### Finding the pressure that gives K4ZnAs2 (R-3m) a chosen mean nearest-neighbour distance

We want to find the pressure at which K4ZnAs2 (R-3m) has a mean nearest-neighbour distance of 2.88 Å, give or take 0.01 Å. To do so, we run calculations with SevenNet-0 in SevenNet. The calculations can only be carried out at a fixed set of settings, namely 0, 0.5, 1 and 1.5 GPa.

A first calculation at 1 GPa yields 2.90 Å.
With the current result too high, physics offers a clear hint: pressure usually brings the atoms closer together. Following that hint, the search moves to 1.5 GPa, which gives 2.88 Å.
This result is within the tolerance, which brings the search to an end.